Setting the volume per atom of CaSe (rock salt) through the choice of share of Ca replaced by Pb

Question: at which share of Ca replaced by Pb does the volume per atom of CaSe (rock salt) reach 26.54 Å³, within 0.20 Å³? We answer it with calculations using vdW-DF-C09 in SIESTA. The available settings are 0, 25, 50, 75 and 100 %. There are no runs at any other setting.

First run, at 50 %: 27.43 Å³. That is too high, and one run does not tell us which way to go. So a second run at 75 %: it gives 28.29 Å³. A linear estimate from the last two runs gives about 24 %. The closest available setting is 25 %, and it gives 26.45 Å³. Inside the tolerance. The search finishes after three runs.